### Searching among crystals of space group Pm for a crystal with a chosen formation energy

Among 9 crystals of space group Pm, one with a formation energy of -0.58 eV/atom within 0.03 eV/atom is sought. The calculations use PBE in VASP, one candidate at a time.

Listed here is volume per atom for the candidates, as found in earlier calculations.

```
candidate     volume per atom (Å³)
TaSbSe5                       39.9
BaCaLiMgZn2                   26.0
ZrTi3Al3Ga                    16.9
Y2AlGa3In2N8                  14.3
Ga2In3SbAsP3                  26.6
Hf4W2C3N3                     11.5
TiMoS5                        23.2
HfSn2N4                       16.7
YAl3O6                        11.2
```

For crystals of space group Pm, earlier results indicate that formation energy is mostly higher where volume per atom is larger. The search uses this to pick candidates.

The search begins with Hf4W2C3N3, which gives -0.94 eV/atom.

Since the result is too low, Y2AlGa3In2N8 is chosen next for its larger volume per atom of 14.3 Å³, and it gives -0.58 eV/atom.

With this result the crystal that was looked for has been found.